Finding the biaxial strain in the (001) plane that gives LaTiO3 (Pnma) a chosen strain normal to the plane

Which biaxial strain in the (001) plane gives LaTiO3 (Pnma) a strain normal to the plane of −0.7 % within 0.2 %? Runs with PBEsol in VASP answer this. Only the settings -1.5, -0.75, +0.75 and +1.5 % are available for runs.

The first run, at −1.5 %, gives 1.6 %. The value so far is too high. Since a crystal that is stretched in a plane usually gets thinner across it, the next setting is −0.75 %, which gives 0.8 %.

The last two runs, joined by a straight line, put the target near +0.66 %. At +0.75 %, the closest setting available: −0.8 %. Done: +0.75 %, −0.8 %, after three runs.

Runs in chronological order:

<table>
<tr><th>strain (%)</th><th>normal strain (%)</th></tr>
<tr><td>−1.5</td><td>1.6</td></tr>
<tr><td>−0.75</td><td>0.8</td></tr>
<tr><td>0.75</td><td>−0.8</td></tr>
</table>